A target defect formation energy among point defects in crystals that contain selenium

Calculations with PBE+D3(BJ) in CP2K 2026.2 are used, one candidate at a time, to find which of 13 point defects in crystals that contain selenium has a defect formation energy of 0.746 eV to within 0.100 eV. Earlier calculations give the maximum shift of a host atom of each candidate, as listed below.

```
candidate   crystal structure                                                                                        defect  max. shift of a host atom (Å)
Al4Se3S                  P3m1                                                                   S vacancy, cell of 31 atoms                          0.154
Sb8Se5S7                   Pm                                                              H interstitial, cell of 41 atoms                          0.202
Sb2Te2Se                  R3m                                             Sb-on-Te antisite (3-fold site), cell of 35 atoms                          0.134
AgSe              zinc blende                                                           Se-on-Ag antisite, cell of 32 atoms                          0.093
Na2Li2TeSe                R3m                                                                  Te vacancy, cell of 23 atoms                          0.650
ZnCdSe2                   R3m  Se vacancy (next to 3 Cd and 1 Zn), +2% biaxial strain in the (0001) plane, cell of 27 atoms                          0.673
Sn2Se3S                  P3m1                                                                   S vacancy, cell of 23 atoms                          0.649
Zn3Se2S                P6_3mc                                              S-on-Se antisite (site 1 of 2), cell of 36 atoms                          0.122
Ge2Se3S                     –                                             Se vacancy (site 1 of 3), sheet, cell of 35 atoms                          0.284
GeSn2Se6                 C2/m                                   Ge-on-Se antisite (next to 1 Ge and 2 Sn), cell of 27 atoms                          0.807
Sb2SeSI2               P2_1/m                                                                  Se vacancy, cell of 23 atoms                          0.553
SnSeS                    P3m1                        Se vacancy, +0.8% biaxial strain in the (0001) plane, cell of 26 atoms                          0.205
BiSb3Te5Se                R3m                                             Bi-on-Sb antisite (site 3 of 3), cell of 30 atoms                          0.069
```

As earlier results for point defects in crystals that contain selenium show, those with a larger maximum shift of a host atom tend to have a higher defect formation energy, which serves as a guide in choosing candidates.

With the Sb-on-Te antisite in Sb2Te2Se as the first candidate, the result is 0.514 eV.

The result is too low, so the next candidate should have a larger maximum shift of a host atom: the H interstitial in Sb8Se5S7, at 0.202 Å, which gives 0.704 eV.

The tolerance is satisfied, which identifies this crystal as the one the search was looking for.